Among 11 crystals that contain tin, we seek one whose maximum zone-centre phonon frequency without LO shift is 257 cm⁻¹ within 30 cm⁻¹, calculating candidates one by one with r2SCAN+rVV10 in VASP. For each candidate, the volume per atom is known from earlier calculations and appears in the following table.

| candidate | structure | volume per atom (Å³) |
|---|---|---|
| SnS2 | CdI2 type | 23.03 |
| SnO2 | rutile | 12.07 |
| SnAs | rock salt | 23.52 |
| SiSnC2 | R3m | 13.59 |
| TiSnPb2O6 | P4/mmm | 12.71 |
| HfSnS4 | P-3m1 | 22.64 |
| SnP | rock salt | 21.21 |
| MoSnS4 | P2/m | 20.88 |
| MgSnN2 | P3m1 | 13.95 |
| SnTe | R3m | 32.17 |
| MoSnS4 | P-6m2 | 20.17 |

For crystals that contain tin, earlier results link a larger volume per atom with a lower maximum zone-centre phonon frequency without LO shift in most cases, which indicates where to look next. The search opens with SnP, at 132 cm⁻¹. A value that is too low calls for a smaller volume per atom, so MoSnS4 (P-6m2), whose volume per atom is 20.17 Å³, is calculated next, giving 433 cm⁻¹. Since the result exceeds the target, the next choice is MoSnS4 (P2/m), whose volume per atom of 20.88 Å³ is larger. It yields 347 cm⁻¹. At this point the search is closed without a result. Its guiding rule and the values obtained so far require volume per atom between 20.88 Å³ and 21.21 Å³. The untried candidates all lie outside this window. The nearest computed value was MoSnS4 (P2/m)'s, at 347 cm⁻¹.